The question is which of 12 crystals that contain antimony reaches a mean nearest-neighbour distance of 2.1131 Å, to within 0.0300 Å. Each candidate is calculated in turn using MACE-MPA-0 in MACE 0.3.16. The mean atomic mass is already known for each candidate and is listed in the table below.

| candidate | structure | mean atomic mass (u) |
|---|---|---|
| CaPbSb4O12 | P-31m | 51.46 |
| NaSb2 | C2/m | 88.84 |
| NiSbSe | P2_13 | 86.47 |
| NiSb | NiAs type | 90.23 |
| AlIn2BSb4 | Pmm2 | 94.31 |
| Ag3SbO4 | P-43n | 63.67 |
| Al2BiSb | R3m | 96.18 |
| K4BiSbO5 | Amm2 | 51.56 |
| B4SbAsP2 | Cm | 37.73 |
| RhSbS | P2_13 | 85.58 |
| TaSbO5 | P1 | 54.67 |
| Ga3InSb2P2 | Pm | 78.68 |

Among crystals that contain antimony, a higher mean atomic mass has mostly come with a larger mean nearest-neighbour distance in earlier results. The search used this to decide which candidate to try.

We start with RhSbS, which gives a mean nearest-neighbour distance of 2.4924 Å. Too high, so a crystal with a lower mean atomic mass is tried: Ag3SbO4, at 63.67 u, which gives 2.1026 Å. The search stopped here, since this crystal gives the required value within the tolerance.